# Determination of the biaxial strain in the (010) plane at which Fe3RuW2 (Ama2) attains a target volume per atom

The biaxial strain in the (010) plane at which the volume per atom of Fe3RuW2 (Ama2) reaches 12.720 Å³, within 0.010 Å³, was sought by calculations at the MACE-MPA-0 level with MACE 0.3.16. Only the settings -1, -0.5, 0, +0.5 and +1 % can be used for the runs.

The search was started at 0 %. The result was 12.848 Å³. A value that is too high has been obtained up to this point. Since stretching a crystal usually gives it more volume, the setting -0.5 % is selected next, and the result is 12.784 Å³.

According to a straight line through the last two runs, the target lies at about -1.00 %. The closest setting available, -1 %, gave 12.722 Å³. The target of 12.720 Å³ is thus met within the tolerance, and the search is ended after three runs.